Using r2SCAN in VASP, I search for the share of P replaced by As at which the density of AlGa2P3 (Cc) equals 3.499 g/cm³, within 0.060 g/cm³. For this question, I am limited to 0, 16.7, 50, 83.3 and 100 %.

A run at 100 % comes first, and it yields 4.749 g/cm³. At the extreme setting I started from, the result was too high. With just one direction left open, 83.3 % is next, and it gives 4.571 g/cm³. The direction was right and the step too small. At 50 %, further on, the value is 4.186 g/cm³. The last step went the right way but not far enough, so I go further, to 0 %. It gives 3.531 g/cm³. The result is close enough to the target, so I end the search after four runs.

The following table gives all of these runs in the order in which I made them.

```
share replaced (%)  density (g/cm³)
100                           4.749
83.3                          4.571
50                            4.186
0                             3.531
```